# Which of the crystals that contain phosphorus has the effective hole mass I am after

Goal: among 11 crystals that contain phosphorus, one with an effective hole mass of 1.93 mₑ, within 0.01 mₑ. I run PBE in Quantum ESPRESSO 7.5 on the candidates one after the other.

From earlier calculations I already have the band gap of each candidate:

```json
[
  {"candidate": "Y2In3BP6", "structure": "Cm", "band gap (eV)": 0.30},
  {"candidate": "Ga2InAsP2", "structure": "Imm2", "band gap (eV)": 0.46},
  {"candidate": "KPS3", "structure": "C2/m", "band gap (eV)": 1.84},
  {"candidate": "Ga2AsP", "structure": "P3m1", "band gap (eV)": 0.70},
  {"candidate": "Li2Zn2AsP", "structure": "R3m", "band gap (eV)": 0.92},
  {"candidate": "Al4As3P", "structure": "Cc", "band gap (eV)": 1.47},
  {"candidate": "Al2Ga3AsP4", "structure": "Imm2", "band gap (eV)": 1.41},
  {"candidate": "Al6InAs6P", "structure": "Imm2", "band gap (eV)": 1.28},
  {"candidate": "Al3Ga2As2P3", "structure": "R3m", "band gap (eV)": 1.20},
  {"candidate": "Al4SbAsP2", "structure": "Cm", "band gap (eV)": 0.82},
  {"candidate": "Ga4As3P", "structure": "R3m", "band gap (eV)": 0.40}
]
```

Among crystals that contain phosphorus, a larger band gap has mostly gone with a larger effective hole mass in earlier results, so I let that guide the choice.

First run: Ga2InAsP2, with an effective hole mass of 0.11 mₑ. Below target. Next candidate: KPS3, band gap 1.84 eV, which is larger. It gives 1.93 mₑ. Good enough: this crystal meets the target, and it took two runs.